Screening films that contain indium by band gap

We screen 14 films that contain indium for a band gap of 1.54 eV, with a tolerance of 0.07 eV. Each calculation uses r2SCAN in VASP 6.6.1 and treats a single candidate. Known values of the mean nearest-neighbour distance, from earlier calculations, are listed for each candidate in the table.

| candidate | crystal structure | film | mean nearest-neighbour distance (Å) |
|---|---|---|---|
| Al3InN4(010) | Cm | 6.4 Å | 1.856 |
| YSc2In3N6(100) | C2/m | 13.9 Å | 2.278 |
| Ga2InSb3(100) | I-4m2 | 4.4 Å | 2.648 |
| Al2InSbAs2(100) | Imm2 | 6.3 Å | 2.525 |
| Ga2In3P5(100) | C2 | 18.0 Å | 2.422 |
| InAuO2(10-10) | R-3m | 5.7 Å | 2.021 |
| CuInS2(110) | I-42d | 3.9 Å | 2.308 |
| Al4InSb4P(100) | I-4 | 19.2 Å | 2.569 |
| In2TeSe(11-20) | R-3m | 8.5 Å | 2.869 |
| Ga2InSbAs2(11-20) | P3m1 | 4.3 Å | 2.479 |
| GaInAsN(11-20) | R3m | 3.6 Å | 2.085 |
| Sc3InN4(100) | I4/mmm | 11.3 Å | 2.222 |
| GaIn3Sb2As2(010) | Cm | 4.4 Å | 2.566 |
| MgGaIn2(110) | I-4m2 | 6.6 Å | 2.981 |

Previous results on films that contain indium indicate that the band gap is mostly smaller where the mean nearest-neighbour distance is larger. The search relies on this trend. We start with Al3InN4(010), which gives 2.15 eV. This exceeds the target. The next candidate has a larger mean nearest-neighbour distance. We choose GaInAsN(11-20), with 2.085 Å, which yields 1.68 eV. A straight line through the last two results puts the target at a mean nearest-neighbour distance of about 2.153 Å. Among the remaining candidates, Sc3InN4(100) comes nearest, at 2.222 Å. It gives 1.60 eV. It matches 1.54 eV within the tolerance. The search ends after three runs.